Search for a given electron affinity in films with (001) faces that contain oxygen

Target: an electron affinity of 3.9 eV, within 0.1 eV, among 15 films with (001) faces that contain oxygen. Candidates are computed in turn with PBEsol in Quantum ESPRESSO. Each candidate's band gap, taken from earlier calculations:

| candidate | crystal structure | film | band gap (eV) |
|---|---|---|---|
| ZrTiO4(001) | C2/m | 19.4 Å | 3.0 |
| Al4SiO8(001) | C2/m | 22.1 Å | 2.7 |
| SrWO4(001) | I4_1/a | 11.8 Å | 4.3 |
| MgTi2O5(001) | Cmcm | 10.0 Å | 2.3 |
| CaTiO3(001) | Pnma | 5.3 Å | 3.1 |
| LaTaO4(001) | P2_1/c | 7.6 Å | 4.1 |
| SrZrO3(001) | Pnma | 5.8 Å | 3.4 |
| NaClO3(001) | P2_1/m | 6.2 Å | 5.4 |
| NaScSi2O6(001) | C2/c | 5.1 Å | 2.8 |
| MoPbO4(001) | I4_1/a | 12.0 Å | 2.5 |
| ScGaO3(001) | Pnma | 5.0 Å | 3.0 |
| ZnO(001) | rock salt | 8.5 Å | 0.8 |
| ScAlO3(001) | Pnma | 7.4 Å | 3.7 |
| TiSiO4(001) | P2/c | 8.9 Å | 1.7 |
| HfO2(001) | P4_2/mnm | 8.0 Å | 3.3 |

Among films with (001) faces that contain oxygen, those whose band gap is larger have mostly shown a smaller electron affinity in earlier results. The search uses this as a guide.

The search starts with ZnO(001), which gives 4.4 eV. To come down, the next choice is TiSiO4(001), whose band gap of 1.7 eV is larger. It gives 4.3 eV. A straight line through the last two results puts the target at a band gap of about 5.3 eV. Of those left, NaClO3(001) comes nearest (5.4 eV) and gives 1.4 eV. From the last two results, a straight line points to a band gap near 2.2 eV. MgTi2O5(001) is nearest among those left, with 2.3 eV, and gives 3.9 eV. With this result the search has found its crystal, after four runs.